Target: an ionisation energy of 5.209 eV within 0.100 eV. Candidates: 10 films that contain zinc. Calculations: HSE06@PBE, GPAW, one at a time. The crystal structures were relaxed beforehand with PBEsol.

The table lists the band gap of each candidate as obtained in earlier calculations.

| candidate | crystal structure | film | band gap (eV) |
|---|---|---|---|
| MgZnSe2(11-20) | P3m1 | 8.2 Å | 3.38 |
| Zn5Si5Se2C5S3(11-20) | – | 8 Å, Se at the surface | 1.70 |
| ZnBeO2(110) | I-42d | 7.5 Å | 4.51 |
| Ta2ZnO6(001) | C2 | 5.8 Å | 5.50 |
| MgZn2O3(010) | Imm2 | 14.5 Å | 3.35 |
| Mg4ZnO5(100) | – | 13 Å, Mg at the surface | 1.78 |
| ZnCd3Se4(010) | Cm | 6.3 Å | 2.69 |
| ZnPbPF(100) | P4/nmm | 5.9 Å | 1.37 |
| ZnSe2(110) | Pa-3 | 4.4 Å | 1.93 |
| Zn2Cd2Te3Se(11-20) | – | 9 Å, Se at the surface | 2.19 |

The choice is guided by earlier results for films that contain zinc, in which those with a larger band gap mostly also have a higher ionisation energy. First candidate: Zn2Cd2Te3Se(11-20), with an ionisation energy of 5.824 eV. Since the last result is too high, the next candidate has a smaller band gap: ZnPbPF(100), at 1.37 eV, giving 5.239 eV. The target is 5.209 eV, and this crystal meets it. Total: two runs.